Calculations with PBEsol in the unnamed plane-wave code are used to find, among 8 films with (110) faces that contain lead, a crystal whose density of states near the Fermi level equals 0.742 states/eV per atom to within 0.010 states/eV per atom. Only one candidate is calculated at a time. The candidates are listed below together with their mean nearest-neighbour distance, taken from earlier calculations.

```
candidate,crystal structure,film,mean nearest-neighbour distance (Å)
LiPb(110),–,"10 Å, Pb at the surface",2.975
ZnPdRuPb(110),P4mm,6.8 Å,2.618
InPb4Te5(110),I4/mmm,12.8 Å,3.039
FeRu2Pb(110),Heusler,8.8 Å,2.557
LaPbSe2(110),–,"8 Å, Pb at the surface",2.961
Ti7Ru14Si5Pb2(110),–,"15 Å, Pb at the surface",2.542
NaAuPb(110),Fmmm,7.3 Å,2.944
Ti3Mn3Rh3Ge2Pb(110),–,"13 Å, Pb at the surface",2.536
```

In earlier results for films with (110) faces that contain lead, the mean nearest-neighbour distance and the density of states near the Fermi level mostly change in opposite directions. This relation, limited to films with (110) faces that contain lead, served as a guide in the search.

A first calculation is performed for LaPbSe2(110) and yields a density of states near the Fermi level of 0.572 states/eV per atom. A crystal with a smaller mean nearest-neighbour distance is required because the result lies below the target. NaAuPb(110), with a mean nearest-neighbour distance of 2.944 Å, is calculated next and gives 0.425 states/eV per atom. The rule of thumb is not followed by NaAuPb(110), whose result moved away from the target. Factors other than the mean nearest-neighbour distance therefore play a role, and the search is continued. Since the value is too low, the search moves to a smaller mean nearest-neighbour distance. For ZnPdRuPb(110), with 2.618 Å, 0.748 states/eV per atom is obtained. This crystal is thus the one sought, and no further candidates were calculated. In total, three runs were made.